For PbTiO3 (P4mm), the strain along [001] under uniaxial stress is varied until the density equals 7.198 g/cm³ within 0.005 g/cm³. Each run is a PBE calculation in VASP. Runs are available only at the following settings: -0.8, 0, +0.8 and +1.6 %.

At 0 %, the first result is 7.162 g/cm³.

Value so far: too low. Known behaviour: stretching a crystal usually lowers its density. Next setting: -0.8 %, result 7.198 g/cm³. The result meets the target of 7.198 g/cm³ within tolerance. The search ends after two runs.